# Finding the share of In replaced by Cd at which InS (Pnnm) reaches a chosen lattice parameter c

We want to know the share of In replaced by Cd for which the lattice parameter c of InS (Pnnm) comes to 3.9396 Å within 0.0040 Å. Calculations with PBEsol, carried out in GPAW, will tell us. Only 0, 6.25, 12.5 and 25 % are available as settings for the runs, and any answer must be chosen from among them.

A first run at 6.25 % gives a value of 3.9303 Å. The value lies below the target. Since one run does not show the direction, we try 12.5 % next, which gives 3.9141 Å.

If we draw a straight line through the two most recent results, it meets the target near 2.7 %. We therefore run at 0 %, the closest setting we can use, and get 3.9415 Å. The result is within the accepted tolerance, so we can stop.

Taken together, the calculations above make up the following list of runs, given in chronological order.

| share replaced (%) | c (Å) |
|---|---|
| 6.25 | 3.9303 |
| 12.5 | 3.9141 |
| 0 | 3.9415 |